Exercise: at which biaxial strain in the (001) plane does the band gap of Ba2LaNbO6 (C2/m) reach 2.979 eV, within 0.005 eV? We answer this with calculations using PBE in SIESTA. The runs can be done at -3.6, -2.4, -1.2 and 0 %. No other settings are possible.

Start with 0 %. The calculation returns 3.029 eV.

Step 2. The value from the first run is too high. That run used an end setting, so all remaining settings lie on one side of it. We take -1.2 % next. The result is 3.017 eV.

This is closer, but the target is not yet reached. We go further, to -2.4 %. There we get 2.977 eV.

This value is close enough to the target of 2.979 eV. The search stops here.

The next table sums up every run described above. The order is the order of the runs.

```
strain (%)  band gap (eV)
0                   3.029
-1.2                3.017
-2.4                2.977
```